Here the task is to pick, out of 8 platinum-doped crystals that contain titanium, one whose substitution energy is -1.73 eV, within 0.40 eV. Each candidate is run separately with HSE06 in the unnamed plane-wave code. For each candidate, the distance to the site's neighbours is available from earlier calculations:

```
candidate  crystal structure                      defect  mean distance to neighbours (Å)
TiCo2            cubic Laves  Pt-doped, cell of 24 atoms                           2.4426
TiSi                    Pnma  Pt-doped, cell of 32 atoms                           2.6031
Ti2Pd                 I4/mmm  Pt-doped, cell of 27 atoms                           2.7283
TiAu                  P4/nmm  Pt-doped, cell of 32 atoms                           2.9654
TiN                rock salt  Pt-doped, cell of 54 atoms                           2.3025
PbTiO3                  P4mm  Pt-doped, cell of 30 atoms                           1.9885
Ti                       hcp  Pt-doped, cell of 36 atoms                           2.8788
Ti5Ni4P4                I4/m  Pt-doped, cell of 26 atoms                           2.6212
```

Earlier results for platinum-doped crystals that contain titanium show that those with a larger distance to the site's neighbours mostly have a lower substitution energy, which helps guide the choice. A first run on Pt-doped PbTiO3 yields 9.11 eV. Since the result is above the target, I picked Pt-doped Ti2Pd, with a larger distance to the site's neighbours of 2.7283 Å, and got -0.91 eV. Drawing a straight line through the last two points, the target sits near a distance to the site's neighbours of 2.7888 Å. The closest remaining candidate is Pt-doped Ti at 2.8788 Å, which gives -1.58 eV. This crystal matches -1.73 eV within tolerance, which ends the search.